Here we search for the biaxial strain in the (001) plane that brings the in-plane stress of W3Mo3B2P2 (Amm2) to 4.3 GPa within 0.9 GPa, using LDA in GPAW. Our choice is restricted to -2, -1, +1 and +2 %, because these are the only settings at which a run can be done.

We begin with +2 %, which gives 8.7 GPa.

The current value is too high, and since more stretching needs more tensile stress, we choose -1 % for the next run. It yields -4.6 GPa.

From the last two runs, a straight line suggests +1.0 %. We take the nearest available setting, +1 %, and obtain 4.4 GPa.

This is close enough to 4.3 GPa, so the search is complete after three runs.